Which of 10 crystals that contain arsenic has a Debye temperature of 447.4 K, within 9.0 K? The Debye temperature is calculated one candidate at a time with PW91 in SIESTA 5.4.2.

The table below lists the volume per atom of each candidate from earlier calculations.

\begin{tabular}{lr}
\hline
candidate & volume per atom (Å³) \\
\hline
MgSiAs2 (I-42d) & 24.5 \\
Li3As (Fm-3m) & 14.6 \\
MgCdAsCl (P-6m2) & 26.5 \\
KMgAs (P4/nmm) & 27.6 \\
Al4As3P (Cm) & 23.1 \\
AlIn2SbAs2 (I-4m2) & 29.7 \\
Al3As2N (I-4m2) & 18.5 \\
AlIn3BiAs3 (Amm2) & 30.7 \\
InAs (zinc blende) & 29.8 \\
Ca3GeAs (Pm-3m) & 33.0 \\
\hline
\end{tabular}

Earlier data on crystals that contain arsenic show a trend. A larger volume per atom mostly comes with a lower Debye temperature. The search begins with AlIn2SbAs2. The calculated Debye temperature is 244.6 K. To bring the value up, a crystal with a smaller volume per atom is chosen. This is Al3As2N (18.5 Å³), which gives 451.9 K. This meets the target of 447.4 K. The search ends here.